Which of 8 crystals that contain silver has a density of 5.7 g/cm³, within 0.2 g/cm³? We calculate the density for one candidate at a time with vdW-DF-C09 in SIESTA. The mean atomic mass of every candidate is already known and is listed below.

| candidate | structure | mean atomic mass (u) |
|---|---|---|
| InCuAg2 | P4/mmm | 98.53 |
| K2AgWBr6 | Fm-3m | 84.93 |
| ZrAg5Sn2 | Pmm2 | 108.50 |
| AgCl | rock salt | 71.66 |
| ZnAg2SnS4 | I-42m | 66.01 |
| AgBr | rock salt | 93.89 |
| NiCu4Ag2 | I4mm | 75.52 |
| In2Cu3Ag | Amm2 | 88.02 |

For crystals that contain silver, earlier results link a higher mean atomic mass to a higher density in most cases. The choice of candidates follows this rule.

The search begins with NiCu4Ag2, which gives 9.9 g/cm³. The result exceeds the target. We pick a crystal with a lower mean atomic mass, ZnAg2SnS4 at 66.01 u, and obtain 4.8 g/cm³. The last two results, joined by a straight line, point to a mean atomic mass near 67.69 u. Running AgCl, whose mean atomic mass of 71.66 u is the nearest among those left, gives 5.8 g/cm³. AgCl meets the target with 5.8 g/cm³. The search took three runs.